At which biaxial strain in its plane does the mean nearest-neighbour distance of GeSn2Se6 (single layer) come to 2.6182 Å, within 0.0030 Å? We answered this with PBEsol calculations in VASP 6.6.1. Only 0, +1.5, +3 and +6 % are available as settings for the runs.

A first calculation at +3 % yields 2.6320 Å. The current result is too high. Because stretching a crystal usually moves its atoms apart, the search moved to +1.5 %, which gave 2.6162 Å.

The result is close enough to 2.6182 Å, so no further runs were needed. By interpolation, the value would be exactly 2.6182 Å at about +1.69 %.